Using VASP 6.6.1 with PBEsol, we look for the thickness of a film with (110) faces at which the surface energy of Al4CoPtRu2 (P4/mmm) comes to 2.213 J/m², to within 0.002 J/m². Runs are possible only at 4.2, 6.3, 8.4 and 10.5 Å.

The search begins at 10.5 Å, with a result of 2.202 J/m². Too low: that was the outcome of the first run, made at the end of the available range. With the search now confined to one side, 6.3 Å is tried next and gives 2.213 J/m². This falls within the tolerance, so the search for 2.213 J/m² ends with two runs.